Ni3PtSi3Ge (Pm): setting the mean nearest-neighbour distance by changing the biaxial strain in the (001) plane

For Ni3PtSi3Ge (Pm), the biaxial strain in the (001) plane is changed until the mean nearest-neighbour distance is 2.3276 Å, within 0.0010 Å. All runs are done with PBE in VASP. Only the values -2.4, -1.2, 0, +1.2 and +2.4 % can be sampled in the calculations.

We start at +1.2 %. The result is 2.3465 Å. The last value was too high. It is known that stretching a crystal usually moves its atoms apart. This points to −1.2 % as the next setting. The run gave 2.3338 Å. A straight line through the last two runs reaches the target at about −2.4 %. The nearest available setting is −2.4 %, which gives 2.3274 Å. The result is within the tolerance, so the search stops. In total we made three runs.